Mn3Ge (P6_3/mmc): dependence of the density on biaxial strain in the (10-10) plane

Calculations with PBE in GPAW were used to find the biaxial strain in the (10-10) plane that brings the density of Mn3Ge (P6_3/mmc) to 7.954 g/cm³ within 0.020 g/cm³. The computed settings are restricted to 0, +1.2, +2.4 and +3.6 %.

The initial calculation at 0 % yields 8.157 g/cm³. The result is too high. The side of the next step is fixed by the fact that stretching a crystal usually lowers its density, and the run at +2.4 % gave 7.955 g/cm³. This is within the tolerance, and the search ends after two runs.